We look for a crystal among 14 crystals with the spinel structure whose minimum direct gap is 1.51 eV, within 0.10 eV. The minimum direct gap is calculated with PBEsol, using Quantum ESPRESSO, for one candidate after the other. The table below collects the volume per atom of the candidates, taken from earlier calculations.

| candidate | volume per atom (Å³) |
|---|---|
| Mg2SnO4 | 11.30 |
| CaCo2Se4 | 20.72 |
| ZnIn2S4 | 21.12 |
| Ga2CdS4 | 19.84 |
| MgIn2O4 | 12.74 |
| ZnCo2S4 | 15.21 |
| MgSc2Se4 | 24.34 |
| Ge2SiN4 | 9.40 |
| Ag2WO4 | 14.24 |
| Mg2SiS4 | 18.56 |
| ZnAl2S4 | 17.71 |
| MgAl2O4 | 9.53 |
| CaCo2S4 | 17.72 |
| MgGa2O4 | 10.44 |

In earlier results for crystals with the spinel structure, the volume per atom and the minimum direct gap mostly move in opposite directions, so a larger volume per atom points to a smaller minimum direct gap. This guides the choice.

The first candidate is ZnCo2S4, with a minimum direct gap of 0.70 eV. That is too low. Moving to a smaller volume per atom, we take MgIn2O4, whose volume per atom is 12.74 Å³. Its result is 1.95 eV. Drawing a straight line through the previous two points, the target should be near a volume per atom of 13.61 Å³. The nearest remaining candidate is Ag2WO4, at 14.24 Å³, which gives 1.46 eV. This crystal is the one we were looking for, so the search ends after three runs.